Target: a mean nearest-neighbour distance of 2.487 Å for AlGa3SbAs3 (Cm), within 0.001 Å. The setting varied is strain along [001] under uniaxial stress, and the mean nearest-neighbour distance is calculated with GFN1-xTB using tblite. Only the following settings can be checked: -1.6, -0.8, 0, +0.8 and +1.6 %.

First, at -0.8 %: 2.475 Å.

The value so far is too low. Since stretching a crystal usually moves its atoms apart, the next run moves to +0.8 %, which gives 2.483 Å.

Drawing a straight line through the last two results puts the target near +1.60 %. At +1.6 %, the nearest setting available, the result is 2.487 Å.

This lies within tolerance of the target of 2.487 Å, and the search ends after three runs.